This study identifies, by calculation, the biaxial strain in the (0001) plane required for the minimum direct gap of GaBP2 (P3m1) to equal 0.759 eV within 0.020 eV. All runs use PBEsol as implemented in SIESTA 5.4.2. No settings other than 0, +1.2, +2.4 and +3.6 % were included in the calculations.

The search begins at 0 %, where the value is 0.991 eV. With the extreme setting yielding an excessive value in the first run, the remaining candidates all lie on a single side. The subsequent calculation at +2.4 % returns 0.751 eV. With 0.751 eV at +2.4 %, the target is met after two runs. Interpolation between runs places the exact target of 0.759 eV at approximately +2.32 %.